Among 11 single layers, one with an electron affinity of 3.99 eV, within 0.06 eV, is sought. The electron affinity is calculated for one candidate after another with PBEsol in SIESTA. Structures relaxed previously with PBE were used for these calculations.

The band gap of each candidate is known from earlier calculations and is listed below.

| candidate | band gap (eV) |
|---|---|
| SiP | 1.8 |
| Zr2Se3S | 0.5 |
| Si2GeP3 | 1.7 |
| Sc4Se3S3 | 1.5 |
| ZrSnS4 | 0.2 |
| GeP | 1.6 |
| Sc4Te3Se3 | 0.7 |
| Sn2Se3S | 0.8 |
| SiGe5P6 | 1.5 |
| PtSnS4 | 1.2 |
| Si5GeP6 | 1.8 |

It is known from earlier results for single layers that the electron affinity is mostly smaller when the band gap is larger. The search is directed accordingly.

The first candidate is SiP, for which an electron affinity of 3.86 eV is obtained. The value lies below the target. The next candidate, Si2GeP3, has a smaller band gap (1.7 eV) and yields 3.92 eV. Linear estimation from the last two results gives a band gap of about 1.6 eV. The nearest remaining candidate, GeP (1.6 eV), is calculated and gives 3.95 eV. The target value of 3.99 eV is reached with this crystal, after three runs in total.